Calculations with PBEsol+SOC in VASP search 9 crystals that contain silicon for a Fermi velocity of 3.496 ×10⁵ m/s, within 0.400 ×10⁵ m/s. One candidate is calculated at a time. The calculations used structures relaxed beforehand with PBEsol.

For all candidates, the mean atomic mass is known in advance. The values are as follows.

| candidate | mean atomic mass (u) |
|---|---|
| ZrTaSi2 (R-3m) | 82.09 |
| Si2GeC (P-4m2) | 35.20 |
| HfSiGe2 (R3m) | 87.96 |
| ZrNbSi2 (R-3m) | 60.08 |
| ZrSiGe2 (R3m) | 66.14 |
| ZrMoSi2 (R-3m) | 60.84 |
| SiGe (NiAs type) | 50.36 |
| TaSiGe2 (R3m) | 88.57 |
| Si2Sn (antifluorite) | 58.29 |

Among crystals that contain silicon, a higher mean atomic mass mostly goes with a lower Fermi velocity, according to earlier results. The search made use of this.

ZrSiGe2 is calculated first. Its Fermi velocity comes out as 2.035 ×10⁵ m/s. This is too low. A crystal with a lower mean atomic mass is next. This is Si2Sn, with a mean atomic mass of 58.29 u. It gives 10.946 ×10⁵ m/s. A straight line through the last two results puts the target at a mean atomic mass of about 64.85 u. Of the remaining candidates, ZrMoSi2 comes nearest, with 60.84 u. It gives 3.462 ×10⁵ m/s. This crystal is the one sought. The search needed three runs in total.